The runs below search for the biaxial strain in the (0001) plane that gives ZrHf2MoN4 (P3m1) a volume per atom of 11.652 Å³, allowing 0.030 Å³ either way. They were done with PET-OMat-S in UPET. The settings covered by the runs are -2, -1, 0, +1 and +2 %. No other settings can be checked with this data.

The search starts at +2 %, where the result is 12.070 Å³. The current value is too high, and stretching a crystal usually gives it more volume. The search therefore moves to 0 %, which gives 11.778 Å³. From a straight line through the last two points, the target lies at about -0.9 %. The run at -1 %, which is closest to that, gives 11.633 Å³. This is within the tolerance, so the search ends at -1 % with 11.633 Å³, after three runs in total.